# Candidates among point defects in crystals that contain tin for a specified maximum gap near the Fermi level

Which of 8 point defects in crystals that contain tin has a maximum gap near the Fermi level of 1.64 eV, within 0.05 eV? I calculate the maximum gap near the Fermi level one candidate at a time with r2SCAN in the unnamed plane-wave code. Earlier calculations give the distance to the site's neighbours of each candidate:

```
candidate   crystal structure                                                            defect  mean distance to neighbours (Å)
Ge3Sn3N8                   Pm                                        Sb-doped, cell of 28 atoms                           2.0227
MgSnAsP            I2_12_12_1                                        Ge-doped, cell of 32 atoms                           2.6639
SrSnO3                   Imma                                         V-doped, cell of 30 atoms                           1.9596
Ge2SnO6                    C2                                        Ag-doped, cell of 36 atoms                           2.0136
Si2Ge3Sn                I-4m2  P-doped, +1% biaxial strain in the (001) plane, cell of 30 atoms                           2.4855
Si4GeSnC4                 I-4                                        Bi-doped, cell of 40 atoms                           2.4863
Si7SnC8                 F-43m                                        Al-doped, cell of 32 atoms                           2.0130
Zn2GeSnAs4                I-4                                        Si-doped, cell of 40 atoms                           2.3872
```

I rely on a trend from earlier results for point defects in crystals that contain tin: those whose distance to the site's neighbours is larger mostly have a maximum gap near the Fermi level that is smaller.

The search begins with Al-doped Si7SnC8, with a maximum gap near the Fermi level of 1.83 eV. That is too high, so I turn to a crystal with a larger distance to the site's neighbours: Sb-doped Ge3Sn3N8, at 2.0227 Å. It gives 0.88 eV. Since the value falls short, I move to a smaller distance to the site's neighbours and choose Ag-doped Ge2SnO6 (2.0136 Å). The result is 1.65 eV. This crystal meets the target, which ends the search after three runs.